Which biaxial strain in the (001) plane brings the volume per atom of ZnTe (zinc blende) to 28.49 Å³, within 0.03 Å³? The answer is sought with SCAN in GPAW. Calculations are available only at the following settings: 0, +0.75, +1.5 and +2.25 %.

We start at +0.75 % and obtain 28.12 Å³. So far the result is too low. It is known that stretching a crystal usually gives it more volume. The search therefore continues with +2.25 % and obtains 28.48 Å³. The result is close enough to the target of 28.49 Å³, and the search stops here.